At which share of F replaced by H does the bulk modulus of NaF (rock salt) come to 24.5 GPa, within 1.0 GPa? We answer this with PBEsol calculations in VASP 6.6.1. Runs are available at 0, 25, 50, 75 and 100 % and at no other setting.

The search begins at 25 %, which gives 42.6 GPa. The value lies above the target. With only one run, the direction is unclear, so a second run at 75 % follows and gives 29.5 GPa. A straight line through the last two runs reaches the target at about 94 %. The nearest available setting, 100 %, gives 24.1 GPa. This is within the tolerance, so the search ends.